The shortest interatomic distance of SnO2 (rutile) is to be brought to 2.023 Å, within 0.004 Å, by varying the isotropic strain. Each run is a PBEsol calculation in the unnamed plane-wave code. The accessible settings are limited to -3, -2.4, -1.8, -1.2, -0.6 and 0 %.

At -2.4 % the first run gives 2.006 Å.
The result so far is too low. As stretching the lattice lengthens the bonds, the search moves to -1.8 %, which yields 2.021 Å.
The result is close enough to 2.023 Å, and the search is complete after two runs.